Which of 9 crystals of two elements has an elastic constant C11 of 30.3 GPa, within 5.0 GPa? To answer this, the candidates are calculated one at a time with PBE+D3(BJ) in ABINIT. For each candidate, the volume per atom is already known from earlier calculations. The following table gives these values.

| candidate | volume per atom (Å³) |
|---|---|
| CsBr (CsCl type) | 40.03 |
| MgI2 (CdI2 type) | 33.51 |
| RbF (rock salt) | 23.04 |
| CsCl (CsCl type) | 35.57 |
| MgCl2 (CdI2 type) | 22.17 |
| ZnO (zinc blende) | 12.02 |
| InP (zinc blende) | 25.61 |
| MgBr2 (CdI2 type) | 26.42 |
| BP (zinc blende) | 11.45 |

For crystals of two elements, a larger volume per atom mostly goes with a lower elastic constant C11. The search uses this as a guide. First, InP is calculated. The result is 92.5 GPa. Since this is too high, MgI2 is chosen next. Its volume per atom, 33.51 Å³, is larger. It gives 49.4 GPa. A straight line through the last two results puts the target at a volume per atom of about 37.01 Å³. Of the candidates left, CsCl comes nearest, at 35.57 Å³. It gives 35.0 GPa. So this crystal meets the target of 30.3 GPa. The search stops.